We look for a crystal with a Debye temperature of 196 K within 10 K among 12 crystals of four elements. Each candidate gets its own MACE-MPA-0 calculation in MACE. Earlier calculations give the mean nearest-neighbour distance of each candidate, as the following table lists.

| candidate | mean nearest-neighbour distance (Å) |
|---|---|
| Mg2ZnCdS4 (Pm) | 2.427 |
| RbKSb2O6 (P4/mmm) | 2.194 |
| YMn6GeSn5 (P-6m2) | 2.738 |
| Mg3ZnCd2O6 (P1) | 2.022 |
| La2SnPbO6 (R-3) | 2.212 |
| Ba2Hf2S3O3 (Fmmm) | 2.435 |
| Nb2VCN2 (I4/mmm) | 2.097 |
| In4Sb2AsP (Cm) | 2.676 |
| Zn2CdTe2Se (Cm) | 2.599 |
| Sr2HfNbO6 (P4/mmm) | 2.223 |
| CaMgGe4O10 (P1) | 1.844 |
| Mg4SiGe3N8 (P1) | 1.892 |

For crystals of four elements, earlier results link a larger mean nearest-neighbour distance mostly to a lower Debye temperature. We pick candidates with this in mind. The first candidate is Mg4SiGe3N8, and its Debye temperature comes out as 577 K. Since the value is too high, we choose In4Sb2AsP, with a larger mean nearest-neighbour distance of 2.676 Å, and obtain 196 K. That matches the target 196 K within the tolerance, and the search stops at this crystal after two runs.